Which biaxial strain in the (0001) plane gives BeCdSeS (P3m1) a volume per atom of 20.75 Å³? A result within 0.03 Å³ counts as a hit. Runs are made with optB86b-vdW in VASP 6.6.1. The calculations can be done only at -2.25, -1.5, -0.75 and 0 %.

We begin with 0 %. This gives 20.97 Å³. Our value is too high. It is known that stretching a crystal usually gives it more volume. This points to −0.75 % as the next setting. With −0.75 %, the value is 20.74 Å³. The value lies within the tolerance. We stop after two runs.